Using PET-OMat-S+D3(BJ) in UPET, we will search for the strain along [010] under uniaxial stress at which the volume per atom of WMo3Se3S5 (Pm) comes to 18.60 Å³, allowing a deviation of 0.02 Å³. You cannot pick any value you like here. Runs are possible at 0, +1, +2 and +3 %, and at no other settings.

To begin, a run at 0 % yields 18.40 Å³.
So far the value is too low. Since stretching a crystal usually gives it more volume, the next setting should lie on the side this points to, so we try +2 %. It gives 18.60 Å³.
Here the result matches the target of 18.60 Å³ within the tolerance, and the search ends.